**Looking through crystals of three elements for a suitable band gap**

The question here is which of 17 crystals of three elements has a band gap of 0.904 eV, within 0.200 eV. The band gap is calculated one candidate at a time with r2SCAN+D4 in the unnamed plane-wave code. Before these calculations, the crystal structures were relaxed with PBE, which is another method. The mean atomic mass of each candidate is already known and is listed in the table below.

```
candidate          mean atomic mass (u)
In3Sb2As (I-4m2)                  110.5
InCuO2 (P6_3/mmc)                  52.6
Ag3AsSe3 (R3c)                     90.8
AlIn3P4 (Amm2)                     61.9
In3Sb2As (C222_1)                 110.5
Ga4As3P (R3m)                      66.8
GaInAs2 (P3m1)                     83.6
Al2PN (P3m1)                       24.7
AlIn3As4 (Amm2)                    83.9
SrMgCl4 (Cmc2_1)                   42.3
GdCuAs2 (P4/nmm)                   92.7
Ga3InO6 (R3)                       42.0
Zn2CdO3 (Cmc2_1)                   48.5
GaIn2N3 (Cm)                       56.9
Ga5As2P3 (R3m)                     59.1
TmCuAs2 (P4/nmm)                   95.6
Mg3ZnO4 (R-3m)                     25.3
```

For crystals of three elements, previous calculations suggest that a higher mean atomic mass usually goes together with a smaller value of the band gap. The search made use of this trend. The first candidate is Ga5As2P3, and its band gap comes out as 1.338 eV. Since the result is above the target, a crystal with a higher mean atomic mass is chosen next. This is Ga4As3P, whose mean atomic mass is 66.8 u, and it gives 0.889 eV. This matches the target of 0.904 eV within the tolerance, so the search among the crystals ends here.